The aim is to find, among 9 single layers, a crystal whose minimum direct gap is within 0.040 eV of 1.102 eV. Each candidate is calculated in turn with SCAN in GPAW 26.7.0.

Values of mean nearest-neighbour distance for all candidates, taken from earlier calculations, are as follows.

| candidate | mean nearest-neighbour distance (Å) |
|---|---|
| HgSnSe2 | 2.6020 |
| In2SeS | 2.5830 |
| InCuSe2 | 2.6034 |
| WAsBr | 2.5716 |
| InBiTe3 | 2.9961 |
| CuI | 2.5688 |
| CdSnSe2 | 2.6218 |
| HfSe2 | 2.6640 |
| ZnAl2S4 | 2.2541 |

Since earlier results for single layers show that a larger mean nearest-neighbour distance mostly goes with a smaller minimum direct gap, the choice follows this trend.

First, CuI is calculated, giving 2.514 eV. Since the result is too high, we turn to a larger mean nearest-neighbour distance and take HfSe2 (2.6640 Å). It gives 1.769 eV. This is too high, so a crystal with a larger mean nearest-neighbour distance follows: InBiTe3 (2.9961 Å), which gives 1.132 eV. This is the crystal sought, and the search ends.